## Finding the pressure at which GaCo4Ge3 (Pmc2_1) reaches a given change in volume per atom

Consider GaCo4Ge3 (Pmc2_1). Calculations with PET-OMat-S in UPET are used to find the pressure at which its change in volume per atom equals -3.05 %, to within 0.10 %. The setting cannot be varied freely here, because results can be obtained at 1.5, 3, 4.5 and 6 GPa and at no other values.

At 3 GPa, the starting point, the result is -2.06 %. That lies too high, but with only one result we cannot yet tell which way to move. A second run at 1.5 GPa gives -1.07 %. A linear estimate from the last two points puts the target at roughly 4.5 GPa, so the next run is at 4.5 GPa, the nearest setting we can use. It yields -3.00 %. Since this is close enough to the target of -3.05 %, no further runs are needed.